Which of the 10 crystals of space group Cm has a formation energy of −0.5576 eV/atom, to within 0.0300 eV/atom? Calculations with rev-vdW-DF2 in Quantum ESPRESSO answer this, taking one candidate at a time. The mean atomic mass of each candidate, known beforehand, is given in the table.

| candidate | mean atomic mass (u) |
|---|---|
| Ge2BiSb3Se8 | 97 |
| Nb3WTeSe4S3 | 84 |
| W2Se3S | 106 |
| CdPbS2 | 96 |
| Hf2MoTe3S3 | 104 |
| CdPbTe2 | 144 |
| W3SeS5 | 88 |
| Bi3SbTe6 | 151 |
| CdPbSe2 | 119 |
| W3Se2S4 | 93 |

Earlier results for crystals of space group Cm show that those with a higher mean atomic mass mostly have a higher formation energy. This guides the choice of the next candidate. Calculation begins with Nb3WTeSe4S3, which gives −0.8573 eV/atom. The result falls short of the target. The next candidate has a higher mean atomic mass: W2Se3S (106 u), giving −0.6542 eV/atom. From a straight line through the two latest results, the mean atomic mass sought is about 116 u, so CdPbSe2, whose mean atomic mass of 119 u is nearest among those remaining, is calculated next. It gives −0.3997 eV/atom. Search for −0.5576 eV/atom: closed without a match. The mean atomic mass sought lies between 106 u and 119 u, as inferred from the results so far and from the search rule. No remaining candidate lies in that interval. Best result: −0.6542 eV/atom, for W2Se3S.